Candidates with a given band gap from crystals of three elements

The target is a band gap of 3.7 eV, with a tolerance of 0.2 eV, among 14 crystals of three elements. Each candidate is calculated in turn with mBJ in VASP. The geometries come from an earlier relaxation with PBE. The following table lists the known mean atomic mass of each candidate.

| candidate | structure | mean atomic mass (u) |
|---|---|---|
| Zn5CdS6 | P3m1 | 52.64 |
| Al3GaO6 | Cm | 24.67 |
| LiNbO3 | R-3c | 29.57 |
| ScAuF4 | R-3m | 52.99 |
| AlGaBi2 | P-4m2 | 128.67 |
| Ti3AlN | Pm-3m | 36.92 |
| SiC2N4 | Cc | 15.45 |
| AgReO4 | I4_1/a | 59.68 |
| NaBiO2 | C2/c | 65.99 |
| AlGaO3 | Cm | 28.94 |
| AlInO3 | C2/m | 37.96 |
| Tl3As5O9 | P31m | 66.57 |
| AlInAs2 | R3m | 72.91 |
| Hg3SeS2 | P3m1 | 124.14 |

The choice of candidates follows a pattern seen in earlier results for crystals of three elements: a higher mean atomic mass mostly comes with a smaller band gap. The search begins with AgReO4, which gives 2.8 eV. Too low. The search turns to AlInO3, whose mean atomic mass of 37.96 u is lower, and finds 3.8 eV. This crystal is the one that was looked for, found after two runs.